The aim of this experiment is to find the strain along [1-100] under uniaxial stress at which MgZn3SnO6 (R3m) has a transverse strain of 0.31 %, with a tolerance of 0.04 %. The runs use PBE in VASP. The possible settings for a run are limited to -1, -0.5, +0.5 and +1 %, so the answer has to be found among these values.

A first calculation at +0.5 % returns -0.20 %. So far the result is too low. It is known that a crystal that is stretched in one direction usually shrinks across it. The search therefore continues with -0.5 %, and the calculation returns 0.20 %. From the last two results a linear estimate of -0.77 % follows. The nearest available setting to this is -1 %, which gives 0.40 %. Settings -1 % and -0.5 % are adjacent, and their results enclose the target of 0.31 %. Both miss it by more than the tolerance. The best available choice is -1 %, which gives 0.40 %. A straight line between the two points crosses the target near -0.77 %.